At which biaxial strain in the (111) plane does the in-plane stress of CaS (rock salt) reach 1.8 GPa, within 0.2 GPa? Calculations with PBEsol in Quantum ESPRESSO answer this. Runs can only be done at -1.6, -0.8, +0.8 and +1.6 %. Nothing in between is available.

We start at +0.8 % and obtain 0.9 GPa. The value so far is too low. Since more stretching needs more tensile stress, the next run moves to +1.6 %, which gives 1.8 GPa. This lies within the tolerance, and the search ends.